How the biaxial strain in the (100) plane can be chosen to give TiSnPb2O6 (Pmm2) a required volume per atom

In this example we ask at which biaxial strain in the (100) plane the volume per atom of TiSnPb2O6 (Pmm2) reaches 13.493 Å³, within 0.030 Å³. We answer the question with calculations using PBEsol in VASP 6.6.1. The calculations can be carried out only at the following settings: -1, 0, +1 and +2 %.

To begin with, we try 0 %, and the result is 13.151 Å³. The value so far is too low. We know that stretching a crystal usually gives it more volume, so the next setting to try is +2 %. It gives 13.488 Å³. The value agrees with the target of 13.493 Å³ within the tolerance, which concludes the search after two runs.